### Finding a wanted transverse speed of sound among crystals of three elements

The aim is to find which of 10 crystals of three elements has a transverse speed of sound of 2.48 km/s, within 0.05 km/s. The transverse speed of sound is calculated with SevenNet-0 in SevenNet, one candidate at a time. The following table summarizes the mean nearest-neighbour distance of the candidates, as obtained in earlier calculations.

| candidate | structure | mean nearest-neighbour distance (Å) |
|---|---|---|
| Si2P2S | Cmc2_1 | 2.19 |
| GePb3Se4 | P4/mmm | 2.98 |
| ZnCdO2 | P-4m2 | 2.07 |
| TaAg2Pt2 | Cm | 2.75 |
| HfZnO3 | R3c | 2.03 |
| SrEuSe2 | P4/mmm | 3.12 |
| HfWC | P3m1 | 2.20 |
| SnSiO4 | Pc | 1.74 |
| Hf4CN3 | Pm-3m | 2.28 |
| NaHO | Pbcm | 1.44 |

Earlier results for crystals of three elements indicate that the mean nearest-neighbour distance and the transverse speed of sound mostly move in opposite directions. Candidates with a larger mean nearest-neighbour distance are therefore expected to have a lower transverse speed of sound.

The first candidate is ZnCdO2, whose transverse speed of sound comes out as 2.15 km/s. Since the result is below the target, a crystal with a smaller mean nearest-neighbour distance is chosen next. This is SnSiO4, whose mean nearest-neighbour distance is 1.74 Å, and its result is 2.27 km/s. This is too low, so the next candidate should have a smaller mean nearest-neighbour distance: NaHO, with 1.44 Å. It gives 3.04 km/s. The interval from 1.44 Å to 1.74 Å is where, according to the results and the guiding rule, the mean nearest-neighbour distance of the wanted crystal should lie. None of the candidates not yet computed falls inside it, and the search therefore ended without a result. Its closest approach was SnSiO4, at 2.27 km/s.